Finding the share of Ge replaced by Sn that gives Si3Ge3N8 (Cc) a chosen lattice parameter a

For Si3Ge3N8 (Cc), a lattice parameter a of 8.37 Å is targeted, with a tolerance of 0.03 Å. The share of Ge replaced by Sn is varied, and each setting is calculated with PBEsol in VASP. Each calculation must use one of the settings 0, 33.3, 66.7, 83.3 and 100 %. Settings outside this list are not available.

The first run, at 0 %, gives 8.01 Å. The first run was made at an extreme setting. Its result was too low. This left only the settings on one side as candidates. The next choice was 33.3 %, which gave 8.12 Å. The last step went the right way but not far enough. The next run is at 83.3 %, further on. It gives 8.43 Å. Drawing a straight line through the last two points places the target near 74 %. At 66.7 %, the nearest setting, the result is 8.35 Å. With this result, the target of 8.37 Å is met within the tolerance. The search is complete.